We wanted to find the pressure at which Zn3P2 (Ia-3) had a lattice parameter a of 10.9433 Å, give or take 0.0300 Å. For that we ran r2SCAN in VASP. Only the settings 0, 5, 10, 15 and 20 GPa are admissible for the calculations.

We opened with a run at 0 GPa. It returned 11.3402 Å. At this point the value was too high. We knew that pressure usually shortens the lattice parameters, so we moved to 5 GPa, which gave 11.1304 Å.

The linear estimate from the last two runs put the target at about 9.5 GPa, so we went to 10 GPa, the nearest available setting. That gave 10.9615 Å. This was close enough to 10.9433 Å, so no further runs were needed.